### Which share of Ga replaced by In gives the longitudinal speed of sound we want for AlGa3O6 (R3)

For AlGa3O6 (R3) we search for the share of Ga replaced by In that gives a longitudinal speed of sound of 6.86 km/s within 0.07 km/s. Each run is a SevenNet-0 calculation in SevenNet 0.13.0. Calculations can be done at 0, 33.3, 66.7 and 100 %, and at no other setting.

Our first setting is 0 %. It gives 7.51 km/s. With the first run at an end of the range and its value too high, there is just one side left to search. Next in line is 66.7 %, giving 6.24 km/s. Drawing a straight line through the last two points puts the target near 34 %. So we go to 33.3 %, which gives 6.89 km/s. That is within the tolerance, so the search ends here.